SiGeSn2O8 (C2): reaching a target density by varying the share of Sn replaced by Hf

The task is to find the share of Sn replaced by Hf at which SiGeSn2O8 (C2) has a density of 3.957 g/cm³. A deviation of 0.030 g/cm³ is allowed. Each run uses PBEsol in VASP 6.6.1. Only a fixed set of settings is available. These are 0, 25, 50, 75 and 100 %.

The first setting tried is 0 %. It yields 4.089 g/cm³.

The first run sits at one end of the available settings. Its value is too high. Settings on one side remain to be tried. Next comes 25 %, with a result of 3.963 g/cm³. The value lies within the tolerance. We stop after two runs.